### Searching crystals that contain selenium for a wanted elastic constant C11

Which of these 12 crystals that contain selenium has an elastic constant C11 of 127.4 GPa, within 3.0 GPa? We calculate the elastic constant C11 for one candidate at a time, using MACE-MPA-0+D3(BJ) in MACE 0.3.16. Earlier calculations give us the formation energy of every candidate, listed here:

| candidate | structure | formation energy (eV/atom) |
|---|---|---|
| Mg2Cd4Te3Se3 | P3m1 | -0.63 |
| Al4In4Te2Se3S3 | P3m1 | -0.51 |
| ZrSe2 | CdI2 type | -1.35 |
| Al8Te2Se3S3 | P3m1 | -0.62 |
| Mg2Hg4Te3Se3 | P3m1 | -0.42 |
| MnBi2Te2Se2 | R3m | -0.34 |
| Ga8Se5S3 | P3m1 | -0.64 |
| Zr2SeS3 | P3m1 | -1.56 |
| ZrSeS | P3m1 | -1.50 |
| WSeS | P6_3mc | -0.76 |
| Mg2Zn4Te3Se3 | P3m1 | -0.66 |
| GaInTeSe | P-6m2 | -0.38 |

Earlier results for crystals that contain selenium show that those with a higher formation energy mostly have a lower elastic constant C11. We use this to guide our choice. For Mg2Hg4Te3Se3, the first one we try, the elastic constant C11 is 59.9 GPa. We are below the target, which points to a lower formation energy. The next candidate is ZrSe2, with a formation energy of -1.35 eV/atom, and it gives 107.7 GPa. That is too low, so next we try a crystal with a lower formation energy: Zr2SeS3, whose formation energy is -1.56 eV/atom. It gives 133.3 GPa. If we draw a straight line through the last two results, the target falls at a formation energy of about -1.51 eV/atom. The closest remaining candidate is ZrSeS (-1.50 eV/atom), which gives 126.8 GPa. This crystal meets the target of 127.4 GPa, so no more candidates need to be checked. In total the search took four runs.